Among 17 crystals that contain gallium, we seek one whose density is 3.7 g/cm³ within 0.1 g/cm³, calculating candidates one by one with r2SCAN+D3(BJ) in GPAW. For each candidate, the mean atomic mass is available beforehand, as shown below.

| candidate | structure | mean atomic mass (u) |
|---|---|---|
| Ga2O3 | R-3c | 37 |
| Al2Ga6Te3Se3S2 | Pm | 72 |
| Ga8Se5S3 | P3m1 | 66 |
| Ga5In3Te3Se5 | P3m1 | 92 |
| GaAuS2 | P3m1 | 83 |
| Ga4TeSe3 | Cm | 80 |
| Ga5InTe6 | Cm | 102 |
| GaInTe2 | P-6m2 | 110 |
| GaTlAsP | Pmm2 | 95 |
| GaBi5Te5Se4 | P3m1 | 138 |
| Ga4Se3S | P3m1 | 68 |
| Ga4TeSe3 | P2/m | 80 |
| AlGa3P4 | Cm | 45 |
| GaInTe2 | P6_3mc | 110 |
| GaIn2SeS3 | P3m1 | 68 |
| Ga2SeS | Cm | 63 |
| Ga2In2Se3S | P3m1 | 80 |

In earlier results for crystals that contain gallium, the mean atomic masses and densities have mostly risen together, a higher mean atomic mass usually meaning a higher density. The selection follows this pattern. First in line is GaIn2SeS3, with a calculated density of 4.6 g/cm³. This is too high, so a crystal with a lower mean atomic mass is taken next: AlGa3P4, whose mean atomic mass is 45 u. It gives 3.7 g/cm³. As the value lies within the tolerance of the target, this crystal is the one sought, found after two runs.